This entry searches 9 crystals of space group R3m that contain carbon for a density of 4.657 g/cm³, allowing a deviation of 0.200 g/cm³. Each candidate is calculated separately with PBE in VASP. The following table gives the mean atomic mass of every candidate, which is available beforehand:

| candidate | mean atomic mass (u) |
|---|---|
| TiZnSeC | 51 |
| TiTaVC | 73 |
| GePbC2 | 76 |
| Ti3Nb2C2N3 | 40 |
| ZrSi7C8 | 24 |
| NbInGeC | 73 |
| Si5Ge2C | 37 |
| TaVSiC | 68 |
| TiWSiC | 68 |

Earlier results for crystals of space group R3m that contain carbon show that those with a higher mean atomic mass mostly have a higher density. This guides the choice of candidates.

For ZrSi7C8, the first candidate, the calculation yields 3.563 g/cm³. Being too low, this result points to a crystal with a higher mean atomic mass. The choice falls on Si5Ge2C (37 u), which yields 3.318 g/cm³. Against the expected tendency, Si5Ge2C lies further from the target. Evidently the mean atomic mass does not determine the result alone. The search proceeds. Since the value is too low, TiZnSeC is calculated next, its mean atomic mass (51 u) being higher. The result is 4.682 g/cm³. This value agrees with the target of 4.657 g/cm³ within the tolerance, so this crystal is the one sought.